Looking through crystals that contain ruthenium for a given net spin moment per atom

Among 11 crystals that contain ruthenium, I searched for one with a net spin moment per atom of 4.4 μB, to within 0.1 μB, calculating candidates one by one with PBE+U in VASP 6.6.1.

Earlier calculations give the following volume per atom for the candidates:

```
candidate     structure  volume per atom (Å³)
Ca4MnRuO8        P4/mmm                  12.5
MnRuPb2O6          I4/m                  12.8
GdRu12C6           R-3m                  12.2
Gd2In3Ru2          Pnma                  22.4
Gd3RhRu          P6_3/m                  24.7
Ba3CoRuO6          C2/c                  15.8
Gd2AlRu2           Cmce                  20.7
Ba2GdRu4Ge16     I4/mmm                  21.0
Sr3FeRuO7          I4mm                  13.5
GdRuGe             Pnma                  19.3
Eu2Ga9Ru5        I4/mmm                  16.7
```

The choice is guided by earlier results for crystals that contain ruthenium, where a larger volume per atom has mostly come with a larger net spin moment per atom.

Starting with Sr3FeRuO7, I obtain a net spin moment per atom of 0.0 μB. Too low, so I move to a larger volume per atom and pick Gd3RhRu (24.7 Å³). The result is 4.4 μB. The result is close enough to 4.4 μB, which makes this the crystal I was after.